The aim was to find which of 13 crystals that contain indium had a minimum direct gap of 1.171 eV, within 0.100 eV. The minimum direct gap was calculated for one candidate at a time with r2SCAN in the unnamed plane-wave code.

For all candidates, the mean atomic mass was known beforehand:

| candidate | mean atomic mass (u) |
|---|---|
| Al3InO6 (R3) | 29.2 |
| NbInO4 (P2/c) | 45.3 |
| Be2InCuS4 (I-42m) | 40.6 |
| In2CdTe4 (I-4) | 121.8 |
| GaInAsP (Pmm2) | 72.6 |
| GaIn3SbP3 (R3m) | 78.6 |
| Al2GaInN4 (I-4) | 36.8 |
| ScAlIn2O6 (P-6m2) | 39.8 |
| AlIn2SbP2 (P3m1) | 73.4 |
| LiInTe2 (R3m) | 94.2 |
| InAg2BS4 (I-4) | 58.7 |
| GaIn3As2P2 (R3m) | 78.2 |
| ScGa2InO6 (P-3m1) | 39.5 |

For crystals that contain indium, earlier results indicated that the minimum direct gap was mostly smaller when the mean atomic mass was higher. Candidates were picked on that basis. The search began with InAg2BS4, which gave 1.725 eV. The result lay above the target. The next candidate, AlIn2SbP2, had a higher mean atomic mass (73.4 u) and gave 0.606 eV. Linear estimate of the mean atomic mass at the target: about 66.0 u. Nearest remaining candidate: GaInAsP (72.6 u). Result: 0.726 eV. Search outcome: no match after three runs. Expected mean atomic mass of the wanted crystal, from the data and the search rule: 58.7 u to 72.6 u. Untried candidates in that range: none. Closest result: GaInAsP, 0.726 eV.